### Finding the biaxial strain in the (100) plane that gives Fe2CoNiB4 (Pm) its target volume per atom

The question for Fe2CoNiB4 (Pm) is at which biaxial strain in the (100) plane its volume per atom reaches 7.57 Å³, within 0.01 Å³. We answer it with PBEsol calculations in VASP 6.6.1. The choice is restricted to the settings we can actually run, which are -1.5, -1, -0.5 and 0 %.

We start at 0 % and get 7.66 Å³.

So far the result is too high. We know that stretching a crystal usually gives it more volume, so that points to -1 % as the next setting. It gives 7.57 Å³. Good enough: it is inside the tolerance band around 7.57 Å³, so no further runs are needed.